A defect formation energy of 4.0 eV, within 0.2 eV, is the target for a search among 10 oxygen vacancies. The calculations use PBEsol in VASP 6.6.1, one candidate after another. Earlier calculations give the maximum shift of a host atom of each candidate:

```
candidate      crystal structure                                                                defect  max. shift of a host atom (Å)
Sr2Zr7O16                    R-3                             O vacancy (site 1 of 4), cell of 24 atoms                          0.096
IrRuO4                   P-42_1m                   O vacancy (next to 1 Ir and 2 Ru), cell of 23 atoms                          0.119
HfSnO4                      Cmmm                   O vacancy (next to 1 Hf and 2 Sn), cell of 23 atoms                          0.164
Li2O                        R-3m  O vacancy, +1.6% biaxial strain in the (111) plane, cell of 23 atoms                          0.075
NaAs3H2O9                    P-1                             O vacancy (site 4 of 9), cell of 29 atoms                          0.456
NaAl3H6Se2O14               R-3m                             O vacancy (2-fold site), cell of 25 atoms                          0.282
SiGe2SnO8                     P2                   O vacancy (next to 2 Ge and 1 Sn), cell of 23 atoms                          0.175
Li3Al2GaO6                  C2/m             O vacancy (next to 1 Al, 2 Ga and 3 Li), cell of 35 atoms                          0.178
Zn5CdO6                       R3                             O vacancy (site 1 of 4), cell of 23 atoms                          0.236
MgScGaO4                     R3m                   O vacancy (next to 1 Ga and 3 Sc), cell of 27 atoms                          0.886
```

Among oxygen vacancies, a larger maximum shift of a host atom has mostly gone with a lower defect formation energy in earlier results, and the search uses this as a guide.

The first candidate is the O vacancy in HfSnO4, with a defect formation energy of 4.5 eV.

This is too high, so the next candidate has a larger maximum shift of a host atom: the O vacancy in Zn5CdO6, at 0.236 Å. It gives 4.1 eV.

This crystal meets the target of 4.0 eV within the tolerance and is the one that was looked for.